**Screening crystals of two elements for a crystal with a given linear thermal expansion coefficient at 300 K**

Target: a linear thermal expansion coefficient at 300 K of 26.00 ×10⁻⁶/K, with a tolerance of 1.00 ×10⁻⁶/K. Candidates: 13 crystals of two elements. Each is calculated in turn with PBEsol in VASP.

We start from the bulk modulus of each candidate, known from earlier calculations:

```
candidate     structure  bulk modulus (GPa)
Al3Mo2           I4/mmm                 153
Ca3Sb2            P-3m1                  36
Si5Sn              P3m1                  79
TaPt               Pmma                 271
Rb2Se      antifluorite                  15
TiOs          CsCl type                 270
Si2Ge              P3m1                  86
AuPt             P4/mmm                 228
Te5Se                P1                  35
NaHg2            P6/mmm                  33
BaCl2              Pnma                  33
LiTl          CsCl type                  33
Ga2S3                Cc                  36
```

Earlier results for crystals of two elements point to a trend. A higher bulk modulus mostly comes with a smaller linear thermal expansion coefficient at 300 K, so we pick candidates accordingly.

Candidate one: Si2Ge. Result: 3.34 ×10⁻⁶/K.

The result is below the target, which points to a crystal with a lower bulk modulus. For Rb2Se, with a bulk modulus of 15 GPa, the value obtained is 28.37 ×10⁻⁶/K.

The value is above the target. A higher bulk modulus is therefore sought, and BaCl2 (33 GPa) is calculated next, giving 26.68 ×10⁻⁶/K.

The result is close enough to 26.00 ×10⁻⁶/K, so we have found the crystal we were after.